Selecting from films with (111) faces on the basis of surface energy

Among 10 films with (111) faces, the aim is to find one with a surface energy of 2.4 J/m², within 0.1 J/m², by calculating the surface energy with PET-OMat-S in UPET 0.3.1 for one candidate after another.

The mean nearest-neighbour distance of each candidate is known from earlier calculations and is listed below.

| candidate | crystal structure | film | mean nearest-neighbour distance (Å) |
|---|---|---|---|
| YB6(111) | Pm-3m | 9.5 Å | 1.80 |
| TaCo3(111) | Cu3Au type | 10.4 Å | 2.53 |
| CdPt3(111) | Cu3Au type | 9.2 Å | 2.81 |
| Th3Na(111) | Cu3Au type | 11.4 Å | 3.45 |
| Ni3Pt(111) | Cu3Au type | 8.3 Å | 2.54 |
| VPt3(111) | Cu3Au type | 6.8 Å | 2.72 |
| PdPt3(111) | Cu3Au type | 11.4 Å | 2.78 |
| Li2Se(111) | antifluorite | 6.9 Å | 2.56 |
| Ba2Si(111) | antifluorite | 13.9 Å | 3.49 |
| MgAg3(111) | Cu3Au type | 7.1 Å | 2.93 |

For films with (111) faces, earlier results indicate that the surface energy is mostly lower where the mean nearest-neighbour distance is larger. The search uses this as a guide.

1. To begin with, Th3Na(111) is calculated and yields 0.8 J/m².
2. With the result below the target, TaCo3(111) is chosen for its smaller mean nearest-neighbour distance of 2.53 Å. It gives 2.4 J/m².

Since this is within the tolerance of the target value, this crystal is the one that was looked for, found after two runs.